## On the strain along [0001] under uniaxial stress required for a prescribed band gap of Ge3N4 (P6_3/m)

Calculations with PBE in SIESTA are used to find the strain along [0001] under uniaxial stress at which the band gap of Ge3N4 (P6_3/m) is 1.537 eV, within 0.007 eV. Within the present scheme, calculations are possible exclusively at -1.6, -0.8, 0, +0.8 and +1.6 %.

At 0 %, the first calculation yields 1.579 eV.

The first result lies above the target, but the direction in which to proceed cannot be inferred from one run. At +0.8 %, the value is 1.541 eV. Since this is within the tolerance, the search terminates here, having required two runs.